**Finding the pressure at which BaTiO3 (cubic perovskite) reaches a given minimum direct gap**

The question is at which pressure the minimum direct gap of BaTiO3 (cubic perovskite) reaches 3.079 eV, within 0.004 eV. I answered it with G0W0@PBE calculations in ABINIT 10.8.3. The geometries come from a prior relaxation with PBE. Runs are possible only at 0, 2, 4 and 6 GPa.

The first setting is 4 GPa. The result is 3.139 eV. Too high. One point does not tell which way to move, so the next run is at 6 GPa and gives 3.163 eV. A linear estimate through the last two runs gives about -1.0 GPa. 0 GPa is the nearest setting there, with 3.082 eV. That is close enough to 3.079 eV, so no further runs are needed.